The electron affinity of films that contain selenium and the search for a target value

This section asks which of 14 films that contain selenium reaches an electron affinity of 3.98 eV, to within 0.05 eV. Candidates are calculated one by one with r2SCAN in VASP. Earlier calculations give the band gap of every candidate. These values are collected in the table below.

| candidate | crystal structure | film | band gap (eV) |
|---|---|---|---|
| ZnCdSeS(010) | Pmc2_1 | 14.1 Å | 1.864 |
| GaTlSe2(100) | I4/mcm | 15.9 Å | 1.025 |
| In4CdP4Se(11-20) | R3m | 8.4 Å | 1.545 |
| Zn3SeS2(11-20) | P3m1 | 3.9 Å | 3.213 |
| Ag4TeSe(010) | Pc | 4.3 Å | 1.573 |
| Zn5SeS4(100) | Imm2 | 5.7 Å | 2.769 |
| Zn3Te2Se(11-20) | P3m1 | 6.4 Å | 2.082 |
| LaSeF(11-20) | P6_3/mmc | 8.4 Å | 2.475 |
| Lu2Se3(010) | Immm | 11.0 Å | 1.931 |
| SrMgSe2(110) | P4/mmm | 11.8 Å | 1.744 |
| TlSe(101) | I4/mcm | 10.8 Å | 0.887 |
| ZrSe2(100) | Pca2_1 | 6.7 Å | 1.120 |
| IrSnSe(100) | P2_1/c | 11.8 Å | 0.285 |
| MgPbSe2(11-20) | R-3m | 4.1 Å | 2.675 |

Earlier results for films that contain selenium point to a relation between band gap and electron affinity. A larger band gap mostly comes with a smaller electron affinity. The search is guided by this relation.

The search starts with Lu2Se3(010), which gives 3.91 eV.

A result that is too low calls for a smaller band gap. The candidate ZnCdSeS(010) has 1.864 eV. It yields 4.03 eV.

With this result, the target of 3.98 eV is met within the tolerance. The crystal sought has thus been found.